**On the biaxial strain in the (100) plane required for a prescribed band gap of Si6GeC7 (I-4m2)**

The target is a band gap of 1.26 eV for Si6GeC7 (I-4m2), within 0.02 eV. The corresponding biaxial strain in the (100) plane is located by a sequence of PBE calculations in VASP 6.6.1. Within the present scheme, calculations are possible exclusively at -3, -2, -1 and 0 %.

The initial run is made at 0 % and yields 1.36 eV. The search began at an extreme of the available settings. The value obtained there was too high, which leaves only settings on one side. Of these, -2 % is taken next and gives 1.11 eV. From a linear estimate based on the last two runs, the target lies at about -0.8 %. The next run is therefore made at -1 %, the nearest available setting, and gives 1.25 eV. The result is within the tolerance, so the search is complete after three runs.